Selecting, from crystals that contain lanthanum, a crystal of given volume per atom

Among 15 crystals that contain lanthanum, one with a volume per atom of 23.088 Å³ within 0.600 Å³ is sought. Candidates are calculated one after the other with r2SCAN using VASP.

The table below gives the mean atomic mass of the candidates, known before the search begins.

| candidate | structure | mean atomic mass (u) |
|---|---|---|
| La3YTa2Nb2O16 | C2 | 54.6 |
| La2AlInO6 | R-3 | 51.6 |
| LaLuSc2O6 | P-3m1 | 50.0 |
| LaP | NiAs type | 84.9 |
| KLaZr2O6 | I-42m | 45.6 |
| La2TaN3O | Immm | 73.8 |
| La2In2N3F3 | Pm | 60.6 |
| Sr3LaBi2 | Immm | 136.6 |
| CaLaPO | R-3m | 56.5 |
| LaPtGe | I4_1md | 135.5 |
| NaLaTi2O6 | Fm-3m | 35.4 |
| LaGa2Co | Cmcm | 84.3 |
| LaAl4 | I4/mmm | 49.4 |
| La2LuScO6 | R3 | 59.4 |
| LaCuTeO | P4/nmm | 86.5 |

For crystals that contain lanthanum, previous results suggest that the mean atomic mass and the volume per atom tend to rise together: those with a higher mean atomic mass mostly have a larger volume per atom. This serves as a guide in the present search.

The first candidate is La3YTa2Nb2O16, with a volume per atom of 13.460 Å³. Since the result falls short of the target, the next candidate is chosen with a higher mean atomic mass. This is LaCuTeO, with a mean atomic mass of 86.5 u, and its calculation yields 20.438 Å³. This value is too low, so a crystal with a higher mean atomic mass is considered next: LaPtGe, whose mean atomic mass is 135.5 u. It gives 23.037 Å³. The result matches the target of 23.088 Å³ within the tolerance, so this crystal is identified as the one sought.